The electronic permittivity of Ta2O5 (Cmmm) as a function of strain along [100] under uniaxial stress: search for the target value

For Ta2O5 (Cmmm), the strain along [100] under uniaxial stress giving an electronic permittivity of 5.434 within 0.004 is located with PBE calculations in VASP 6.6.1. Results can be obtained at -3, -1.5, 0, +1.5 and +3 % and at no intermediate or additional settings.

The calculation at 0 % yields 5.455. Since the result is too high and one run does not show the direction, +3 % is tried next. The result is 5.496.

Linear estimation from the last two runs gives about −1.5 %. The run is made at −1.5 %, the closest available, with the result 5.435. This is within the tolerance, and the search ends.